This search sought the biaxial strain in the (001) plane giving InCuSe2 (I-42d) a density of 5.749 g/cm³, within 0.005 g/cm³. All runs used PET-OMat-S+D3(BJ) with UPET. Runs were possible only at -1.5, -0.75, 0, +0.75 and +1.5 %.

Run 1 was made at 0 % and gave 5.737 g/cm³. The last value came out too low. As stretching a crystal usually lowers its density, the appropriate side was clear, and -0.75 % produced 5.763 g/cm³. The search ended without a match. Neighbouring settings -0.75 % and 0 % bracketed 5.749 g/cm³, yet both missed the tolerance. 0 % came nearest with 5.737 g/cm³, and a straight line between the two results crossed the target near -0.35 %.